The aim is to find, by calculation with PBEsol in Quantum ESPRESSO, the biaxial strain in the (11-20) plane for which the mean nearest-neighbour distance of GaIn4As3P2 (R3m) equals 2.5464 Å within 0.0009 Å. Calculations are available at -0.5, 0, +0.5 and +1 % and at no other settings.

The first run, at +1 %, gives 2.5522 Å.

With the current result too high, the next step follows from the fact that stretching a crystal usually moves its atoms apart. That step is +0.5 %, and its value is 2.5469 Å.

Since this falls within the tolerance, the search is complete.